Search over biaxial strain in the (110) plane for a given volume per atom in In2CdO4 (spinel)

At which biaxial strain in the (110) plane does the volume per atom of In2CdO4 (spinel) reach 14.212 Å³, within 0.020 Å³? This is answered with CHGNet 0.3.0 calculations in the chgnet package. Calculations can be carried out only at the following settings: -3, -2, -1 and 0 %.

The first run, at 0 %, gives 14.477 Å³. At this stage the value is too high. Given that stretching a crystal usually gives it more volume, -1 % is the setting to try next, and it gives 14.341 Å³. A straight line through the last two runs reaches the target at about -1.9 %. The nearest available setting is -2 %, which gives 14.208 Å³. Here the result falls within the tolerance, which concludes the search.